**Finding the biaxial strain in the (0001) plane at which Al2PN (P3m1) reaches a given strain normal to the plane**

The question is this. At which biaxial strain in the (0001) plane does the strain normal to the plane of Al2PN (P3m1) reach 0.870 %, within 0.100 %? Calculations with PET-MAD-S 1.6 in UPET 0.3.1 will answer it. Only the settings -2, -1, +1 and +2 % can be computed. Values between them are not available.

The first run, at +1 %, gives -0.537 %. The current value is too low. We recall that a crystal that is stretched in a plane usually gets thinner across it. This points to -2 % as the next setting, and the calculation gives 1.131 %. The results at -2 % and +1 % bracket the target. We choose -1 %, which lies between them. The value is 0.561 %. Neither -2 % nor -1 % gives a result within the tolerance, although the target of 0.870 % lies between them. No other setting lies in between. The closest result is 1.131 %, from -2 %. A straight line between the two points meets the target near -1.5 %.